The search concerned 11 crystals that contain tin. A minimum direct gap of 1.238 eV, with a tolerance of 0.200 eV, was to be found, and the candidates were calculated one at a time at the HSE06@PBE level with GPAW. Structural relaxation had been performed with PBEsol before the calculations reported here. The following table lists the candidates together with their known mean atomic mass.

| candidate | mean atomic mass (u) |
|---|---|
| ZnAg2SnS4 (I-42m) | 66.0 |
| Si5SnN8 (R-3m) | 26.5 |
| Si7Sn (P-4m2) | 39.4 |
| Cs2GeSnI6 (P4/m) | 121.9 |
| KYSn2O6 (P4/mmm) | 46.1 |
| Si2Sn (Cm) | 58.3 |
| Ca2ZrSnO6 (Pmm2) | 38.6 |
| SiSn (zinc blende) | 73.4 |
| SnSiO4 (I4_1/amd) | 35.1 |
| TaSn2BiO6 (Amm2) | 72.3 |
| Sr2HfSnO6 (C2/m) | 56.8 |

The selection is guided by earlier results for crystals that contain tin, in which a higher mean atomic mass mostly went with a smaller minimum direct gap.

For TaSn2BiO6, calculated first, the result was 3.208 eV. A result above the target was obtained, so Cs2GeSnI6 was selected, having a higher mean atomic mass of 121.9 u. The calculation gave 0.659 eV. A result below the target was obtained, so SiSn was selected, having a lower mean atomic mass of 73.4 u. The calculation gave 1.330 eV. The target of 1.238 eV is thus met within the tolerance, and the search is concluded after three runs.